## Finding the biaxial strain in the (110) plane that gives ZnO (zinc blende) a target maximum zone-centre phonon frequency without LO shift

The question is at which biaxial strain in the (110) plane the maximum zone-centre phonon frequency without LO shift of ZnO (zinc blende) reaches 434.9 cm⁻¹, within 3.0 cm⁻¹. I answered it with PBEsol calculations in Quantum ESPRESSO. The settings available are -4.5, -3, -1.5 and 0 %. No other values can be run.

I started at 0 %, which gives 381.9 cm⁻¹. Too low on the first try, and that try was already at one end of the range. So the remaining candidates all lie on one side, and the next run uses -1.5 %, giving 398.5 cm⁻¹. Fitting a straight line to the last two runs suggests -4.8 %. The closest setting on offer is -4.5 %, and the result is 433.5 cm⁻¹. The result is within the tolerance around the target, which ends the search after three runs.